The question was at which biaxial strain in the (0001) plane the strain normal to the plane of WS2 (P6_3/mmc) reaches 0.50 %, within 0.09 %. We answered it with r2SCAN+D3(BJ)-ATM calculations in the unnamed plane-wave code. The possible settings were -2.4, -1.2, +1.2 and +2.4 %, and runs were restricted to these.

At -2.4 %, the first calculation gave 0.97 %. Because a crystal that is stretched in a plane usually gets thinner across it and the last result was too high, the next setting followed directly: +1.2 %. Its run gave -0.46 %. A linear estimate from the last two runs gave about -1.2 %. At -1.2 %, the nearest available setting, the result was 0.48 %. With that, the target was met and the search was closed.